A Debye temperature of 171.2 K, within 20.0 K, is sought among 13 crystals of space group I4/mmm. The Debye temperature of each candidate is obtained separately from a PBE calculation in VASP.

Earlier calculations give the mean nearest-neighbour distance of each candidate, as listed in the table below.

```
candidate  mean nearest-neighbour distance (Å)
Hf2TaC3                                 2.2633
K5Sr2P3                                 3.3196
MnSi2                                   2.4268
Zr2HfN3                                 2.2566
Sr3Ca5                                  4.0356
Zr2Zn                                   2.9329
NbW2                                    2.7701
AlFe2W                                  2.5422
Ti2N2O                                  1.8958
PtBi2                                   2.9970
HfAl3                                   2.8264
LiAl3                                   2.8507
WSi2                                    2.6134
```

For crystals of space group I4/mmm, earlier calculations indicate that where the mean nearest-neighbour distance is larger, the Debye temperature is mostly lower. This trend steers the search. The first candidate is K5Sr2P3, with a calculated Debye temperature of 232.0 K. That is too high, so a crystal with a larger mean nearest-neighbour distance is chosen next: Sr3Ca5, whose mean nearest-neighbour distance is 4.0356 Å. It gives 171.9 K. The calculation for Sr3Ca5 gives 171.9 K, close enough to 171.2 K. In all, two runs were needed.